Among 17 crystals that contain phosphorus, one with a minimum direct gap of 1.245 eV is sought. The tolerance is 0.100 eV. Calculations run one by one with GPAW and WC. Before these calculations, all structures were relaxed with PBEsol. The candidates and their known mean atomic masses are listed below.

```
candidate	mean atomic mass (u)
AlGa2As2P (I-4m2)	57.9
Al2GaP3 (P3m1)	36.1
AlInP2 (P-4m2)	50.9
SrZn2P2 (P-3m1)	56.1
In5AsP4 (I-4)	77.3
GaPO4 (P3_121)	27.4
Ga3SbAsP (Imm2)	72.8
Al5AsP4 (I-4)	33.4
GaInP2 (P-4m2)	61.6
AlGa2InP4 (I-42m)	50.6
Si2P2O (Cmc2_1)	26.8
GaInAsP (Pm)	72.6
BiPO4 (I4_1/a)	50.7
Al2BSbP2 (P3m1)	41.4
InP (zinc blende)	72.9
GaB2PN2 (P3m1)	25.1
AlBPN (R3m)	20.7
```

This search draws on earlier results for crystals that contain phosphorus. In those, the minimum direct gap was mostly smaller when the mean atomic mass was higher. The next candidate is chosen accordingly. The first candidate is Ga3SbAsP. Its minimum direct gap comes out as 0.275 eV. This is below the target. The next candidate should have a lower mean atomic mass. The choice is AlGa2As2P (57.9 u), which gives 1.276 eV. This crystal is the one that was looked for.